This section follows a search for the share of O replaced by S that brings the density of AlWO4 (Cmmm) to 7.64 g/cm³, with a tolerance of 0.10 g/cm³, based on PBEsol runs in the unnamed plane-wave code. Runs are available at 0, 12.5, 62.5 and 100 % and at no other settings, which means the setting in question can only be one of these.

The first run, at 12.5 %, gives 7.06 g/cm³.

Since the value is too low and one run cannot indicate the direction, a second calculation is carried out at 100 %, with a result of 5.05 g/cm³.

Having gone the wrong way, the search continues on the other side, at 0 %, with a result of 7.68 g/cm³.

This lies within the tolerance, so the search ends here after three runs.